Here we search for the share of Ga replaced by Al that gives Ga3In3Se4S2 (Cm) a formation energy of -0.612 eV/atom, with a tolerance of 0.003 eV/atom, by running PBE+D3(BJ) calculations in GPAW 26.7.0. Runs are available at 0, 33.3, 66.7 and 100 % and at no other settings.

We start at 66.7 % and get -0.591 eV/atom.

Since the value is too high and one run gives no direction, we probe at 100 %. This gives -0.610 eV/atom.

That result is close enough to -0.612 eV/atom, and we can stop.